We want the strain along [001] under uniaxial stress at which Al4Ga4SbAs7 (Pm) has a volume per atom of 23.24 Å³, give or take 0.02 Å³, and find it with PBEsol in VASP 6.6.1. Only the settings -3, -2, -1 and 0 % are available for runs.

The search begins with a run at 0 %, giving 23.50 Å³. The value so far is too high. Since stretching a crystal usually gives it more volume, the next run moves to -1 %, which gives 23.37 Å³.

A linear estimate from the last two runs gives about -2.0 %. The nearest setting we can use is -2 %, and it yields 23.23 Å³. The result lies within the tolerance, which ends the search after three runs.